The aim is to find the biaxial strain in the (010) plane that brings the band gap of Cs4HBr2F (Cmmm) to 3.16 eV with a tolerance of 0.01 eV. Calculations are carried out at the PBE level in GPAW. Runs are available exclusively at -3.6, -2.4, -1.2 and 0 %, and no intermediate settings were examined.

An initial run at -1.2 % yields 3.21 eV. The value so far is above the target. To establish the direction of change, a second run is made at 0 %, returning 3.16 eV. The target is reproduced within the tolerance, and the search terminates at this point.